To locate the pressure at which Na8Ti3SnO12 (C2) attains a density of 4.086 g/cm³ within 0.010 g/cm³, we performed PBEsol calculations in the unnamed plane-wave code at several settings. Only the settings 0, 2, 4 and 8 GPa are admissible in the runs, which means that the search proceeds over these values alone.

Starting at 0 GPa, we obtain 3.930 g/cm³. As the current result is too low and pressure raises the density, the search continues on the side this indicates, with 4 GPa. That run gives 4.084 g/cm³. The result therefore agrees with the target of 4.086 g/cm³ within the tolerance, and no further runs are needed.